## Finding a crystal of the required density among crystals that contain oxygen

We are looking for a crystal with a density of 11.041 g/cm³, give or take 0.200 g/cm³, among 12 crystals that contain oxygen. Each candidate is calculated in turn with RPBE, using SIESTA. For guidance, the known mean atomic mass of each candidate:

```
candidate	structure	mean atomic mass (u)
Al2GaInO6	R3	33.45
TaNbO4	P2_1/c	56.31
TiO2	P6_222	26.62
MgZnO2	Cm	30.42
ScAl2InO6	R3	30.97
Ba2SrTi3O9	P3m1	43.32
Cu4SiCO6	C2	32.52
PtOsO4	Cmmm	74.88
KScHf2O6	Amm2	53.70
MoO3	ReO3 type	35.99
LiYZrHfO6	I-4	46.16
TaAlO4	P-4m2	45.32
```

Earlier results for crystals that contain oxygen show that those with a higher mean atomic mass mostly have a higher density, which guides the choice here.

The calculation for Ba2SrTi3O9, the first candidate, gives 5.281 g/cm³.

Too low. Moving to a higher mean atomic mass, we try TaNbO4 (56.31 u), which gives 7.682 g/cm³.

Linear estimate from the last two results: a mean atomic mass of about 74.48 u. The closest remaining candidate is PtOsO4, at 74.88 u, which gives 10.936 g/cm³.

That matches the target of 11.041 g/cm³. Search closed after three runs.